### Matching a desired Debye temperature within a set of crystals of four elements

Which of 13 crystals of four elements reaches a Debye temperature of 489.67 K, within 20.00 K? To answer this, I computed the Debye temperature of one candidate at a time with PBEsol in the unnamed code. The mean nearest-neighbour distance of every candidate is known from earlier calculations and is given in the following table.

| candidate | mean nearest-neighbour distance (Å) |
|---|---|
| Mg2AlCuTe4 (I-42m) | 2.6381 |
| Hf2TaNbC4 (P4/mmm) | 2.2427 |
| Sc3Al3Ga2Pt (P-62m) | 2.6531 |
| TaNb4CN4 (P3m1) | 2.2082 |
| Sr3Zr2RuO9 (P-3m1) | 2.1689 |
| Zn2AlAgSe4 (I-42m) | 2.4363 |
| AlGaInN3 (Cm) | 1.9420 |
| Mg2ZnCdO4 (P-4m2) | 2.0032 |
| NaZn2AlTe4 (I-42m) | 2.6693 |
| HfGe2SnO8 (I-4) | 1.8386 |
| Al3Ga2InP6 (P31m) | 2.3736 |
| ZnHg3Te2S2 (Cm) | 2.5275 |
| GaCdCuS3 (Cm) | 2.3032 |

Within crystals of four elements, earlier calculations show that the Debye temperature mostly moves against the mean nearest-neighbour distance, such that a larger mean nearest-neighbour distance means a lower Debye temperature. The search followed this trend.

I started the search with Mg2ZnCdO4, whose Debye temperature came out as 386.57 K. This is too low, so I turned to a crystal with a smaller mean nearest-neighbour distance: HfGe2SnO8, whose mean nearest-neighbour distance is 1.8386 Å. It gave 481.87 K. This matches the target of 489.67 K within the tolerance, so the search ended here after two runs.